Task: find which of 14 crystals that contain cadmium has a formation energy of -0.9365 eV/atom, within 0.0500 eV/atom. The formation energy is calculated for one candidate at a time, with SevenNet-l3i5 in SevenNet 0.13.0.

The mean atomic mass of each candidate is already known:

```json
[
  {"candidate": "Mg3CdCo2Te6 (Pm)", "mean atomic mass (u)": 89.07},
  {"candidate": "MgCdSeS (P3m1)", "mean atomic mass (u)": 61.94},
  {"candidate": "Cd2GeSnO6 (R3)", "mean atomic mass (u)": 51.22},
  {"candidate": "CdAl2O4 (Cmcm)", "mean atomic mass (u)": 32.91},
  {"candidate": "CdRh2O4 (spinel)", "mean atomic mass (u)": 54.60},
  {"candidate": "CdBiO3 (R3)", "mean atomic mass (u)": 73.88},
  {"candidate": "Cd2ClOF (Cmme)", "mean atomic mass (u)": 59.05},
  {"candidate": "Al2Cd4AgIr (R3m)", "mean atomic mass (u)": 100.46},
  {"candidate": "Zn2Cd2TeS3 (Pmmm)", "mean atomic mass (u)": 72.42},
  {"candidate": "MgZn2CdS4 (P3m1)", "mean atomic mass (u)": 49.46},
  {"candidate": "ZnIn4CdO8 (F-43m)", "mean atomic mass (u)": 54.65},
  {"candidate": "MgCd2Hg3S6 (P3m1)", "mean atomic mass (u)": 86.94},
  {"candidate": "Cd4Te2SeS (Amm2)", "mean atomic mass (u)": 101.98},
  {"candidate": "Cd4SeS3 (C2/m)", "mean atomic mass (u)": 78.10}
]
```

Earlier results for crystals that contain cadmium show that a higher mean atomic mass mostly goes with a higher formation energy. This guides the choice.

1. We start with Mg3CdCo2Te6. Result: -0.3650 eV/atom.
2. Too high. Next is a crystal with a lower mean atomic mass: Zn2Cd2TeS3, at 72.42 u. It gives -0.3468 eV/atom.
3. Zn2Cd2TeS3 went the wrong way. So the mean atomic mass is not all that counts. We go on. Because the last result was too high, Cd2GeSnO6, with a lower mean atomic mass of 51.22 u, was calculated next and gave -1.3604 eV/atom.
4. By a straight line through the last two results, the target lies near 60.09 u in mean atomic mass. Cd2ClOF is closest at 59.05 u. It gives -1.3637 eV/atom.
5. For Cd2ClOF the result moved away from the target. The mean atomic mass is a rough guide only. We continue. Result too low. Next candidate MgCdSeS, mean atomic mass 61.94 u, higher than before. Result -0.9581 eV/atom.

This is the crystal in question, and the search is done.